# How I picked one of the crystals of space group P-6m2 for its Fermi velocity

To find which of 12 crystals of space group P-6m2 reaches a Fermi velocity of 5.02 ×10⁵ m/s (within 0.10 ×10⁵ m/s), I ran PBE+D3(BJ) in VASP 6.6.1 on one candidate after another.

Here is the volume per atom for each candidate, taken from earlier calculations:

<table>
<tr><th>candidate</th><th>volume per atom (Å³)</th></tr>
<tr><td>HgSnN2</td><td>17.81</td></tr>
<tr><td>AlAsPN</td><td>16.20</td></tr>
<tr><td>CdHgBiF</td><td>29.12</td></tr>
<tr><td>Al2SbP</td><td>24.10</td></tr>
<tr><td>CuSiN2</td><td>10.69</td></tr>
<tr><td>AlPN2</td><td>12.17</td></tr>
<tr><td>InHgSeS</td><td>27.26</td></tr>
<tr><td>CdHgSbF</td><td>26.83</td></tr>
<tr><td>SnSbF</td><td>20.38</td></tr>
<tr><td>HgSiN2</td><td>14.60</td></tr>
<tr><td>CdHgAsF</td><td>23.28</td></tr>
<tr><td>BePbN2</td><td>14.44</td></tr>
</table>

I chose the next candidate using a trend from earlier results: for crystals of space group P-6m2, a larger volume per atom mostly means a higher Fermi velocity.

I started with CdHgSbF, which gives 6.01 ×10⁵ m/s.

This is too high, so a crystal with a smaller volume per atom is next: CdHgAsF, with 23.28 Å³. It gives 5.87 ×10⁵ m/s.

With the value too high, the next candidate is SnSbF, with a smaller volume per atom (20.38 Å³). It yields 6.99 ×10⁵ m/s.

That result for SnSbF goes against the trend, so the volume per atom alone doesn't decide it. I continued from this point. Since the value is too high, the next choice is AlPN2, whose volume per atom is smaller at 12.17 Å³. The result is 5.03 ×10⁵ m/s.

So this crystal is the answer, after four runs.